## Finding the share of As replaced by P that gives NbAs2 (C2/m) a target entropy at 298 K

The aim is to find the share of As replaced by P that brings the entropy at 298 K of NbAs2 (C2/m) to 22.98 J/(K·mol of atoms), with a tolerance of 0.40 J/(K·mol of atoms). Runs were done with PBEsol in VASP 6.6.1. It should be kept in mind that calculations are possible at 0, 25, 50, 75 and 100 % and at no other settings.

The first run, at 100 %, gives 20.84 J/(K·mol of atoms). 75 % was taken next, giving 22.75 J/(K·mol of atoms). This follows because the first run, made at an extreme setting, was too low, so only settings on one side were left. The result is close enough to the target of 22.98 J/(K·mol of atoms), and two runs were needed in total.